**Finding the number of layers at which SnSeS (P3m1) reaches a target band gap**

Which number of layers gives SnSeS (P3m1) a band gap of 1.25 eV? We accept results within 0.04 eV. The calculations use GPAW with HSE06@PBE. Before these calculations, all structures had been relaxed with PBE+D3(BJ). We can only run the calculation at 1, 2, 3 and 5 layers. No other settings are available.

Our first calculation is at 5 layers. It yields 0.88 eV. The first run used the setting at one end of the range, and its result was too low. Only settings on one side remain. The next run uses 3 layers and gives 1.27 eV. The value matches 1.25 eV within the tolerance, and no further run is needed.